### Searching crystals that contain oxygen for a target Young's modulus

The aim is to find, among 13 crystals that contain oxygen, one with a Young's modulus of 70.8 GPa, to within 9.0 GPa. Candidates are calculated one after another with AM05, using SIESTA. From previous calculations, the volumes per atom of the candidates are:

\begin{tabular}{lrr}
\hline
candidate & structure & volume per atom (Å³) \\
\hline
CsLiWO4 & F-43m & 21.51 \\
TaAg2SbO6 & R-3 & 12.09 \\
CaSnO3 & R-3 & 13.68 \\
CsLiMoO4 & F-43m & 21.43 \\
K2TaSbO6 & Fm-3m & 12.83 \\
MgCdO2 & P3m1 & 14.35 \\
CsLiCrO4 & F-43m & 19.20 \\
BBiO4 & I-4 & 13.66 \\
BaSr2Nb3O9 & P-3m1 & 13.21 \\
TiSiO4 & F-43m & 20.71 \\
BaYO3 & Imma & 16.66 \\
TiO & Pm-3m & 11.00 \\
Sr2TiSnO6 & Fm-3m & 12.78 \\
\hline
\end{tabular}

To choose among the candidates, we use what earlier results show for crystals that contain oxygen: a larger volume per atom mostly comes with a lower Young's modulus. For CsLiWO4, the first candidate, the result is 25.1 GPa. The value falls short, so the next choice is TiSiO4, with a smaller volume per atom of 20.71 Å³. It comes out at 71.5 GPa. This crystal is the one that was looked for, so the search stops here.